Finding the strain along [110] under uniaxial stress that gives GdCo4B4 (P4_2/nmc) a chosen mean nearest-neighbour distance

Using MACE-MPA-0 in MACE, we search for the strain along [110] under uniaxial stress at which the mean nearest-neighbour distance of GdCo4B4 (P4_2/nmc) comes to 2.0116 Å, allowing a deviation of 0.0006 Å. We can run the calculation only at -1.2, 0, +1.2 and +2.4 %.

The search opens with a run at 0 %. It yields 2.0096 Å. The value so far is too low. Since stretching a crystal usually moves its atoms apart, the next run moves to +2.4 %, which gives 2.0127 Å. A straight line through the two latest runs meets the target near +1.5 %. The closest setting on offer is +1.2 %. It returns 2.0112 Å. Here the result reaches the target of 2.0116 Å within the tolerance, and the search ends.